**Searching among films with (111) faces for a chosen work function**

Among 13 films with (111) faces, we look for one with a work function of 4.58 eV, within 0.06 eV. The work function is calculated for one candidate at a time with PBEsol in VASP 6.6.1. Here is the mean nearest-neighbour distance for each candidate, as found in earlier calculations.

| candidate | crystal structure | film | mean nearest-neighbour distance (Å) |
|---|---|---|---|
| CoCu3(111) | Cu3Au type | 4.1 Å | 2.417 |
| LaInPb2(111) | – | 8 Å, Pb at the surface | 3.286 |
| Au3Pt(111) | Cu3Au type | 7.0 Å | 2.826 |
| TaRu3(111) | Cu3Au type | 4.5 Å | 2.557 |
| Ni(111) | fcc | 6.0 Å | 2.425 |
| Fe(111) | fcc | 3.9 Å | 2.292 |
| Ag(111) | – | 9 Å, Ag at the surface | 2.846 |
| Be2B(111) | antifluorite | 10.6 Å | 1.942 |
| Fe2Ni3(111) | – | 10 Å, Fe at the surface | 2.448 |
| InAg6Au(111) | – | 10 Å, Au at the surface | 2.860 |
| Zr(111) | fcc | 10.3 Å | 3.047 |
| Ca3Y2Cd15(111) | – | 13 Å, Y at the surface | 3.125 |
| ZrTa(111) | – | 10 Å, Ta at the surface | 2.919 |

For films with (111) faces, earlier results suggest a useful rule: where the mean nearest-neighbour distance is larger, the work function is mostly smaller. This helps decide which candidate to try.

We start with LaInPb2(111). Its work function is 3.70 eV. The last result lies below the target, which calls for a smaller mean nearest-neighbour distance. The candidate Au3Pt(111), at 2.826 Å, yields 5.57 eV. A straight line through the last two results puts the target at a mean nearest-neighbour distance of about 3.070 Å. Of the candidates left, Zr(111) comes nearest (3.047 Å), and it gives 4.36 eV. A linear estimate from the two latest results suggests a mean nearest-neighbour distance of roughly 3.007 Å. Among those not yet tried, ZrTa(111) is nearest, with 2.919 Å. Its result is 4.61 eV. This is close enough to the target of 4.58 eV, so this crystal is the one the search was looking for, found after four runs.